The search asks which of 17 crystals of three elements has a longitudinal speed of sound of 4.013 km/s, within 0.200 km/s. The longitudinal speed of sound is calculated with SevenNet-0 in SevenNet, one candidate at a time. Each candidate's mean atomic mass was already known, and these values are collected below.

| candidate | structure | mean atomic mass (u) |
|---|---|---|
| HfNiSi | half-Heusler | 88 |
| VMnAs2 | P-3m1 | 64 |
| AlInCu | half-Heusler | 68 |
| MnCo2Sn3 | Imma | 88 |
| Zn2TeSe | P3m1 | 84 |
| Al4BP5 | Cm | 27 |
| Mg5SnO6 | C2/m | 28 |
| Si3Ge5Sn2 | Imm2 | 68 |
| Li7TiO6 | R3 | 14 |
| ScInO3 | C2/m | 42 |
| Mg4TeSe3 | P3m1 | 58 |
| Ca3InO | Pm-3m | 50 |
| VCrB2 | P-1 | 31 |
| Al3Ga2As5 | R3m | 60 |
| KMgF3 | cubic perovskite | 24 |
| Si5Ge6Sn | Pmm2 | 58 |
| ZrSi2C3 | P6_3mc | 31 |

Among crystals of three elements, earlier results indicate that a higher mean atomic mass mostly goes with a lower longitudinal speed of sound, so the search was steered by the mean atomic mass of each candidate. A first calculation, for Mg5SnO6, returns 6.713 km/s. Since the value lies above the target, the search moves to a higher mean atomic mass and takes AlInCu (68 u), which yields 3.949 km/s. That result matches the target of 4.013 km/s, so this crystal is the one that was sought.